Matching a wanted band gap within a set of crystals of space group Pnma

Among 8 crystals of space group Pnma, one was sought whose band gap came to 3.37 eV, to within 0.08 eV. The candidates were calculated one by one with rSCAN, using VASP. Earlier calculations had already given the mean nearest-neighbour distance for every candidate. These values are collected below.

<table>
<tr><th>candidate</th><th>mean nearest-neighbour distance (Å)</th></tr>
<tr><td>ScHO2</td><td>1.44</td></tr>
<tr><td>GaHO2</td><td>1.39</td></tr>
<tr><td>TiO2</td><td>1.83</td></tr>
<tr><td>TiSO5</td><td>1.55</td></tr>
<tr><td>YbH2</td><td>2.24</td></tr>
<tr><td>AlHO2</td><td>1.37</td></tr>
<tr><td>YHO2</td><td>1.48</td></tr>
<tr><td>HfO2</td><td>2.13</td></tr>
</table>

For crystals of space group Pnma, earlier work had found that the band gap tended to be smaller when the mean nearest-neighbour distance was larger. This served as a guide in choosing candidates. The first crystal calculated was AlHO2. Its band gap came out at 6.73 eV. As the value was above the target, YbH2 was calculated next, having a larger mean nearest-neighbour distance, 2.24 Å. It gave 3.43 eV. This crystal matched the target, and the search was complete after two runs.